Our target is a volume per atom of 23.41 Å³ for AlAs (zinc blende), within 0.03 Å³, and the setting to vary is the pressure. Each run is an rVV10 calculation in Quantum ESPRESSO. The choice is limited, as the calculations can be carried out only at 0, 0.5, 1, 1.5 and 2 GPa.

A first calculation at 2 GPa comes out at 23.23 Å³. So far the value is too low. Since pressure lowers the volume per atom, the next setting to try is 1 GPa, which gives 23.56 Å³. A straight line through the last two runs reaches the target at about 1.45 GPa. The nearest available setting is 1.5 GPa, which gives 23.39 Å³. The result is within the tolerance, so the search finishes after three runs.

For reference, all the runs are gathered in the table that follows, in the order they were made.

| pressure (GPa) | volume per atom (Å³) |
|---|---|
| 2 | 23.23 |
| 1 | 23.56 |
| 1.5 | 23.39 |